Finding the strain along [11-20] under uniaxial stress that gives MoSeS (R3m) the wanted volume per atom

Task: find the strain along [11-20] under uniaxial stress at which the volume per atom of MoSeS (R3m) reaches 18.64 Å³, within 0.02 Å³. Each trial is a MACE-MPA-0+D3(BJ) calculation in MACE 0.3.16. Runs can only be set up at the following settings: -2, -1, 0, +1 and +2 %.

The search begins at +1 %, which gives 18.76 Å³.

So far the result is too high, and it is known that stretching a crystal usually gives it more volume. The search therefore continues with 0 % and obtains 18.65 Å³.

That is close enough to 18.64 Å³ to lie within the tolerance, so the search stops after two runs.